Search of films that contain germanium for a specified value of band gap

Among 11 films that contain germanium, which one has a band gap of 1.78 eV, to within 0.20 eV? Candidates are calculated one after the other with HSE06 in the unnamed code.

Values of the mean nearest-neighbour distance from earlier calculations are available for each candidate and are shown in the table below.

| candidate | crystal structure | film | mean nearest-neighbour distance (Å) |
|---|---|---|---|
| CdGeN2(010) | Pna2_1 | 10.3 Å | 1.9154 |
| MgAg2GeTe4(100) | I-42m | 6.3 Å | 2.6445 |
| GeO2(101) | P4_12_12 | 4.1 Å | 1.7561 |
| ZnGeO3(001) | Pnma | 10.0 Å | 1.8941 |
| SrGeF6(110) | Fm-3m | 8.9 Å | 1.8678 |
| GeN2(001) | Pa-3 | 11.7 Å | 1.6148 |
| CuGe2As3(010) | Cc | 17.8 Å | 2.3715 |
| Cu2GeSe2S(100) | Cmc2_1 | 5.8 Å | 2.2976 |
| GeSn4Te5(100) | I4 | 19.7 Å | 2.9078 |
| Ag2GeTeS2(100) | Imm2 | 6.2 Å | 2.3499 |
| ZrGe2O6(10-10) | P-31m | 12.7 Å | 1.8563 |

Among films that contain germanium, a larger mean nearest-neighbour distance has mostly been found together with a smaller band gap in earlier results, and the search is directed accordingly.

Starting with GeO2(101), the result obtained is 5.52 eV.

The target has been exceeded, which calls for a larger mean nearest-neighbour distance. The next candidate is CuGe2As3(010), with 2.3715 Å, and the result is 0.00 eV.

On a linear estimate from the last two results, the target corresponds to a mean nearest-neighbour distance of about 2.1731 Å. The candidate nearest to this is Cu2GeSe2S(100), at 2.2976 Å, and the calculation gives 1.87 eV.

This crystal meets the criterion, and no further candidates need to be examined.